For Fe4CoNi4Pt (Pm), we look for the biaxial strain in the (001) plane that brings the density to 10.4 g/cm³, allowing a tolerance of 0.1 g/cm³. Each run is an EAM calculation in LAMMPS. We are restricted here to a fixed set of settings, namely 0, +1.5, +3 and +4.5 %.

At +1.5 %, the first calculation yields 10.2 g/cm³. We know that stretching a crystal usually lowers its density. With the current value too low, this points to 0 % as the next setting, and the run there gives 10.4 g/cm³. This value is close enough to the target, so the search is finished.